In this example we wanted to know at which pressure the mean nearest-neighbour distance of Ta3VS10 (Pmm2) reached 2.317 Å, within 0.001 Å. We answered this with PBE calculations in VASP 6.6.1. We restricted ourselves to 0, 1, 2, 3 and 4 GPa, because no calculations could be carried out at any other setting.

As a starting point we chose 4 GPa. The result was 2.295 Å.
We were too low at this stage. Since pressure usually brings the atoms closer together, we moved to 2 GPa, on the side that should correct this. That run gave 2.306 Å.
A linear estimate from the last two runs put the target near 0.0 GPa. We used 0 GPa, the closest setting we could take, and obtained 2.318 Å.
That was close enough, and the search ended here.

Here are all of the runs from this walkthrough, listed in the order they were made.

\begin{tabular}{lr}
\hline
pressure (GPa) & mean nearest-neighbour distance (Å) \\
\hline
4 & 2.295 \\
2 & 2.306 \\
0 & 2.318 \\
\hline
\end{tabular}